## Screening crystals that contain hafnium for a target formation energy

We sought, among 13 crystals that contain hafnium, a crystal with a formation energy of -1.9207 eV/atom to within 0.1000 eV/atom. Candidates were calculated one after another with r2SCAN using VASP 6.6.1. The following table gives the known mean atomic mass of each candidate.

\begin{tabular}{lr}
\hline
candidate & mean atomic mass (u) \\
\hline
Ca3HfTi2O9 (P-3m1) & 36 \\
Hf2TiNbO8 (Cmm2) & 52 \\
Hf4SiC3 (P6\_3/mmc) & 97 \\
ZrHfTiN3 (P2\_1/m) & 60 \\
HfTiO4 (Pc) & 48 \\
HfCdO3 (I4/mcm) & 68 \\
HfO2 (Pca2\_1) & 70 \\
ZrHfN2 (P-6m2) & 74 \\
HfSnSO3 (Cm) & 63 \\
BaHfAs2 (R-3m) & 116 \\
Hf4TeSe2S5 (Cm) & 97 \\
Hf2TaC (Imm2) & 137 \\
HfTiCN (P3m1) & 63 \\
\hline
\end{tabular}

The choice of candidates was guided by earlier results for crystals that contain hafnium, in which a higher mean atomic mass mostly goes with a higher formation energy. The calculation for HfO2, taken first, gives -3.9070 eV/atom. Since the result is too low, Hf2TaC, whose mean atomic mass is higher at 137 u, was calculated next, giving -0.1637 eV/atom. Since the result is too high, Hf4SiC3, whose mean atomic mass is lower at 97 u, was calculated next, giving -1.0628 eV/atom. As the result exceeds the target, we turned to a crystal with a lower mean atomic mass, namely ZrHfN2 (74 u), which yields -1.9571 eV/atom. As this value matches the target within the tolerance, the search ends with this crystal, after four runs in total.